Determination of the biaxial strain in the (0001) plane at which GeSn2Te3 (P-3m1) attains a specified density

Calculations with PBEsol in VASP are used to establish the biaxial strain in the (0001) plane that gives GeSn2Te3 (P-3m1) a density of 6.62 g/cm³, to within 0.01 g/cm³. The available settings are restricted to -2, -1, 0, +1 and +2 %.

A first calculation is made at 0 %, with the result 6.56 g/cm³. Because stretching a crystal usually lowers its density, a value that is too low indicates on which side the search should continue. Accordingly, -2 % is tried next, and 6.70 g/cm³ is obtained. From a straight line through the two latest points, the target is expected at about -0.9 %. A run at -1 %, the nearest possible setting, gives 6.62 g/cm³. With this result inside the tolerance, the search is complete after three runs.

The runs described above are listed below in the order in which they were carried out.

```json
[
  {"strain (%)": 0, "density (g/cm³)": 6.56},
  {"strain (%)": -2, "density (g/cm³)": 6.70},
  {"strain (%)": -1, "density (g/cm³)": 6.62}
]
```